**Crystals that contain silver: selecting by shear modulus**

Which of these 11 crystals that contain silver has a shear modulus of 32 GPa, within 2 GPa? Each candidate is calculated in turn, with PBEsol in VASP. Each candidate has a known formation energy from earlier work. The values are these:

| candidate | formation energy (eV/atom) |
|---|---|
| Al2GaAg3S6 (P31m) | −0.624 |
| Ca2InAgSe4 (I-42m) | −1.017 |
| Ag5I2Cl3 (Immm) | −0.362 |
| AgPtW2 (Pmm2) | 0.206 |
| AgPt (NiAs type) | −0.037 |
| LiAg2PS4 (I-42m) | −0.444 |
| AlCdAgHgTe4 (I-4) | −0.276 |
| GaAgHg2Te4 (I-4) | −0.182 |
| Ag3Pd3Sn2 (Pmm2) | −0.272 |
| AgAuS (Cmcm) | 0.055 |
| TiAlAg (P6_3/mmc) | −0.197 |

The choice rests on earlier results for crystals that contain silver. In these, the formation energy and the shear modulus mostly rise together.

For AgPtW2, the first candidate, the calculation gives 101 GPa. Too high. Next comes a crystal with a lower formation energy, Al2GaAg3S6 (−0.624 eV/atom). Result: 33 GPa. The tolerance is met, so this is the crystal we wanted.